## Among crystals of space group Pm that contain phosphorus: a crystal with a specified estimated Vickers hardness

The aim is to find, among 11 crystals of space group Pm that contain phosphorus, one with an estimated Vickers hardness of 4.3 GPa, to within 0.1 GPa. The estimated Vickers hardness is calculated with PET-OMAD-S in UPET 0.3.1, one candidate at a time.

The bulk modulus of each candidate, from earlier calculations, is listed below.

| candidate | bulk modulus (GPa) |
|---|---|
| Al3GaSb3P | 56.1 |
| Ga4SbAsP2 | 66.2 |
| Ga7BP8 | 86.8 |
| Al3GaSbAs2P | 64.3 |
| Al8As7P | 69.2 |
| Ga3InAs2P2 | 68.1 |
| Al3InP4 | 77.4 |
| Al3GaAs2P2 | 74.1 |
| Al2Ga2PN3 | 143.2 |
| Al5InAs3P3 | 71.8 |
| Al2Ga2P3N | 91.9 |

In crystals of space group Pm that contain phosphorus, as earlier results show, a higher estimated Vickers hardness mostly accompanies a higher bulk modulus. The search uses this as a guide.

Candidate one is Ga3InAs2P2: 5.5 GPa. The last result is too high, so a crystal with a lower bulk modulus comes next: Al3GaSb3P, at 56.1 GPa. It gives 4.3 GPa. Al3GaSb3P meets the target with 4.3 GPa, after two runs.